The task in this entry is to find the biaxial strain in the (0001) plane at which the density of GeSiC2 (R3m) comes to 4.294 g/cm³, with a tolerance of 0.009 g/cm³. I use PBEsol in VASP 6.6.1. The available settings are limited to 0, +0.8, +1.6 and +2.4 %. No other settings can be run.

The run at 0 % comes first and gives 4.481 g/cm³. With the value too high at this point, I use the fact that stretching a crystal usually lowers its density. Accordingly I run +0.8 % next, which gives 4.417 g/cm³. A linear estimate from the last two runs puts the target near +2.34 %. I run at +2.4 %, the closest available setting, and get 4.291 g/cm³. This meets the target of 4.294 g/cm³ within the tolerance, so no further run is needed.